### AlRu (CsCl type): solving for the pressure at a wanted Fermi velocity

Target: Fermi velocity of AlRu (CsCl type) equal to 5.701 ×10⁵ m/s within 0.010 ×10⁵ m/s, varying pressure. Method PBE, code FLEUR. All calculations use structures relaxed previously with PBEsol. There are no runs outside 0, 2.5, 5 and 10 GPa, so intermediate settings cannot be checked.

Starting at 0 GPa gives 5.635 ×10⁵ m/s. Result of the first run is too low, and it was taken at the outermost setting. The search therefore continues on the only side left, with 5 GPa, giving 5.778 ×10⁵ m/s. From a linear estimate the target lies at about 2.3 GPa, so next is 2.5 GPa, the closest available. It gives 5.708 ×10⁵ m/s. The target was 5.701 ×10⁵ m/s, and this result is within the tolerance, which ends the search.

The table below lists every run from this procedure in the order it was carried out.

```
pressure (GPa),mean Fermi velocity (×10⁵ m/s)
0,5.635
5,5.778
2.5,5.708
```